## Finding the pressure that gives CaTi2PbO6 (P4/mmm) a wanted lattice parameter c

At which pressure does the lattice parameter c of CaTi2PbO6 (P4/mmm) reach 7.841 Å, within 0.003 Å? This is answered with PBE calculations in VASP. The calculations are limited to 0, 1.5, 3 and 4.5 GPa, and no other settings are possible.

The first run, at 4.5 GPa, gives 7.797 Å. The value so far is too low. Since pressure usually shortens the lattice parameters, the next setting should lie on the side that corrects this, so the next run uses 3 GPa. It gives 7.818 Å. Drawing a straight line through the last two points puts the target near 1.4 GPa. We run at 1.5 GPa, the closest setting, and get 7.840 Å. Since this lies within the tolerance, the setting is accepted and the search ends.

All runs from this search are collected below in the order they were carried out.

| pressure (GPa) | c (Å) |
|---|---|
| 4.5 | 7.797 |
| 3 | 7.818 |
| 1.5 | 7.840 |